### Which of the crystals of three elements has the required minimum direct gap

This search goes through 14 crystals of three elements one at a time, calculating the minimum direct gap with PBE in CP2K 2026.2, until one reaches 1.207 eV within 0.200 eV. Relaxation of the structures had been done with r2SCAN ahead of these runs.

Each candidate's mean atomic mass, already known, is given below.

```
candidate         mean atomic mass (u)
ZrTiO4 (R-3m)                    33.85
AlBiO3 (R-3c)                    56.79
Y2Mg3Sb4 (P-43m)                 81.97
Al6As5P (Pm)                     47.29
CaCO3 (R-3c)                     20.02
NaSbO3 (R-3)                     38.55
TiSiO4 (P321)                    23.32
LuAlO3 (Cm)                      49.99
YAlO3 (R32)                      32.78
Si2GeO6 (C2/c)                   24.98
MnGeO3 (R-3)                     35.11
Y2Mg3Bi4 (P-43m)                120.74
Li2SiO3 (Cmc2_1)                 14.99
CaAl2C2 (P-3m1)                  23.61
```

Earlier results for crystals of three elements suggest that the minimum direct gap is mostly smaller where the mean atomic mass is higher, and the search uses this as a guide.

First up is Si2GeO6: its minimum direct gap comes out at 3.749 eV.

Too high. A higher mean atomic mass should help, so AlBiO3 (56.79 u) comes next, giving 2.584 eV.

A linear estimate from the last two points suggests a mean atomic mass near 94.39 u. The closest remaining candidate is Y2Mg3Sb4, at 81.97 u, giving 1.419 eV.

The result is above the target, so we moved to Y2Mg3Bi4, whose mean atomic mass is higher at 120.74 u. It gives 1.252 eV.

This meets the target of 1.207 eV, so it is the crystal in question.